Calculations with PBEsol in CP2K are used to identify which of 11 sheets that contain hafnium reaches an ionisation energy of 5.64 eV, within 0.04 eV. The candidates are treated one at a time.

For each candidate, the mean nearest-neighbour distance is already known from previous calculations:

```
candidate    mean nearest-neighbour distance (Å)
ZrHfSe4                                     2.67
Zr2Hf2Se3S5                                 2.56
HfO2                                        2.08
Hf4SeS7                                     2.53
ZrHf2S6                                     2.53
ZrHfSeS3                                    2.55
Hf2TiSe3S3                                  2.52
ZrHf2Se3S3                                  2.58
Hf2Se3S                                     2.61
HfTeS                                       2.66
ZrHfSnS6                                    2.55
```

Earlier results for sheets that contain hafnium show that those with a larger mean nearest-neighbour distance mostly have a lower ionisation energy, and this guides the choice among the candidates.

1. The first candidate is ZrHf2Se3S3, whose ionisation energy comes out as 5.92 eV.
2. Too high, then. Moving to a larger mean nearest-neighbour distance leads to Hf2Se3S (2.61 Å), for which the calculation returns 5.62 eV.

With this value close to 5.64 eV, the search has found its crystal after two runs.